At which share of Al replaced by Ga does the band gap of AlAgS2 (P3m1) come to 1.850 eV, within 0.060 eV? We answer this with r2SCAN runs in VASP. The setup allows runs at 0, 33.3, 66.7 and 100 % and at no other settings.

The run at 100 % gives 1.212 eV.
The first run uses a setting at the edge of the range and falls short. With settings left on one side only, the search moves to 66.7 %, which yields 1.449 eV.
The linear estimate from the last two runs points to 10 %. We run at 0 %, the closest setting we have, and get 2.317 eV.
From the last two runs a straight line gives roughly 36 %. We take 33.3 % as the nearest setting. Result: 1.876 eV.
The result falls within the tolerance, and the search ends.